The task is to find the pressure at which CsLuBr2Cl2 (R3m) has a band gap of 4.270 eV, to within 0.002 eV. I use rev-vdW-DF2 in CP2K for the runs. Before these calculations, I relaxed the crystal structures with r2SCAN. Only the following settings can be used for a run: 0, 0.5, 1, 1.5 and 2 GPa.

The first run, at 0 GPa, gives 4.147 eV. Run one was made at the extreme setting and fell short of the target. With the remaining settings all on one side, 1 GPa came next. Its result was 4.254 eV. The direction was right, but the step fell short, so the next run is at 2 GPa. It yields 4.269 eV. That is within the tolerance, so the search stops here.